The target is a minimum direct gap of 0.680 eV for MoTeSe (P-6m2), with an accepted deviation of 0.005 eV. The required strain along [1-100] under uniaxial stress is found from a series of LDA (VWN) calculations in FLEUR MaX-R8.1. Prior to these calculations, all structures were relaxed with PBE+D3(BJ). The available settings are limited to 0, +0.75, +1.5 and +2.25 %, and no runs are possible at other values.

The first run is made at 0 % and gives 0.715 eV.
The first run was made at the extreme setting of the range, and the value obtained there was too high. Only settings on one side remain, so +0.75 % is run next. It gives 0.682 eV.
This result is accepted as within the tolerance, and the search is concluded.